To find a crystal among 9 crystals that contain nitrogen with a band gap of 4.417 eV (within 0.100 eV), candidates were calculated one after another at the RPBE level using VASP 6.6.1. All calculations were carried out on structures that had been relaxed beforehand using PBEsol. The previously known mean atomic masses of the candidates are collected in the following table.

```
candidate         mean atomic mass (u)
YSc2Al2N5 (R-3m)                  30.3
Ti2NbVN4 (R3m)                    37.0
TaN (P-62m)                       97.5
Ge3N4 (P6_3/m)                    39.1
Si3N4 (P6_3/m)                    20.0
TiSiN2O (Cc)                      24.0
ScAlN2 (P3m1)                     25.0
AlGaAsN (P3m1)                    46.4
Zr8C3N5 (C2/m)                    52.2
```

For crystals that contain nitrogen, earlier results indicate that the band gap is mostly smaller where the mean atomic mass is higher. We use this to guide the choice.

We began with Zr8C3N5, whose band gap comes out as 0.000 eV.

Since the result falls short of the target, we moved to a lower mean atomic mass and calculated TiSiN2O (24.0 u), obtaining 2.568 eV.

As the result is too low, Si3N4 was taken next because of its lower mean atomic mass, 20.0 u, and it gives 4.393 eV.

As this value agrees with 4.417 eV within the tolerance, this is the crystal sought, and the search ends here.